### Finding the strain along [001] under uniaxial stress that gives Ba2TaBiO6 (Fm-3m) a set volume per atom

The task was to find the strain along [001] under uniaxial stress that brought the volume per atom of Ba2TaBiO6 (Fm-3m) to 15.59 Å³, within 0.02 Å³. Calculations were done with PET-MAD-S 1.6+D3(BJ) in UPET. The search was limited to the settings for which runs were possible, namely -1.5, -0.75, 0, +0.75 and +1.5 %.

The search began at 0 %, with a result of 15.74 Å³.

Because stretching a crystal usually gives it more volume, and the value so far was too high, we moved to -1.5 %. It gave 15.59 Å³. It was within the tolerance, so the search stopped there.